We want the minimum direct gap of SiP2O7 (P6_3/m) to equal 5.89 eV, within 0.02 eV. The setting we vary is the biaxial strain in the (0001) plane. Each run is a PBEsol calculation in VASP. Only the following settings can be chosen for a run: -1.5, 0, +1.5 and +3 %.

Let us start with -1.5 %. The result is 6.10 eV. The first run sat at one end of the range of settings, and its result came out too high. That leaves settings on one side only. The next run, at +1.5 %, gives 5.88 eV. This result is within the tolerance. No more runs are needed. One last step is an interpolation between the runs. By that estimate, exactly 5.89 eV lies at about +1.36 %.